From a set of 11 crystals that contain gallium, a crystal with a shear modulus of 26.55 GPa, within 3.00 GPa, is to be found by successive PBE calculations with the unnamed code.

Earlier calculations provide the formation energy of every candidate, and these values are collected below.

| candidate | formation energy (eV/atom) |
|---|---|
| GaIn4Bi5 (I-4m2) | 0.0163 |
| Ga4Sb2AsP (Pm) | -0.2281 |
| AlGa2SbAs2 (P3m1) | -0.2675 |
| AlGaAg2S4 (I-4) | -0.6457 |
| Sc3Ga2InN6 (C2/m) | -0.8024 |
| AlGaIn2Se6 (R3) | -0.5239 |
| GaIn3Cd2O8 (R-3m) | -1.4655 |
| AlGaIn2O6 (P-6m2) | -1.9583 |
| TiAl2GaSb4 (P-4m2) | -0.0375 |
| Ca6GaN5 (P6_3/mcm) | -0.7831 |
| GaInS3 (P6_3/mmc) | -0.4796 |

The choice of candidates is guided by earlier results for crystals that contain gallium, in which those with a higher formation energy mostly show a lower shear modulus.

A value of 19.53 GPa is obtained for AlGaIn2Se6, the first candidate. A lower formation energy is sought next because the value is too low, and AlGaAg2S4, with a formation energy of -0.6457 eV/atom, gives 21.21 GPa. Linear estimation based on the last two results indicates a formation energy of roughly -1.0329 eV/atom. The candidate nearest to this, Sc3Ga2InN6 at -0.8024 eV/atom, results in 120.59 GPa. The target is estimated at a formation energy of about -0.6541 eV/atom by a straight line through the last two points, and Ca6GaN5, with -0.7831 eV/atom, is the closest remaining choice. It gives 28.30 GPa. This result is within the tolerance, so this crystal was identified as the one sought.